We seek the thickness of a film with (100) faces at which MgSiO3 (C2/m) attains an electron affinity of 3.254 eV, within 0.006 eV, using PBEsol calculations in Quantum ESPRESSO 7.5. Calculations are, however, available only at 5.2, 10.3, 15.5 and 20.7 Å, so the answer must be drawn from these settings alone.

Starting at 10.3 Å, one obtains 3.312 eV.

As the value is above the target and the direction is not yet known, a second point is taken at 15.5 Å, giving 3.255 eV.

This falls within the tolerance, and the search concludes after two runs.